At which pressure does the lattice parameter c of SiC (P6_3mc) come to 10.04 Å, within 0.01 Å? Calculations with CHGNet 0.3.0, carried out in the chgnet package, are used to answer this. Runs are possible at 0, 5, 10 and 15 GPa, and at no intermediate or other setting.

The first run, at 0 GPa, gives 10.12 Å. It is known that pressure usually shortens the lattice parameters. As the value so far is too high, the next setting lies on the side this indicates, and the run at 10 GPa gives 9.97 Å.

Drawing a straight line through the last two points puts the target near 5.3 GPa. The next run is therefore made at 5 GPa, the nearest available setting, and gives 10.04 Å. The result agrees with the target of 10.04 Å within the tolerance, so the search is complete after three runs.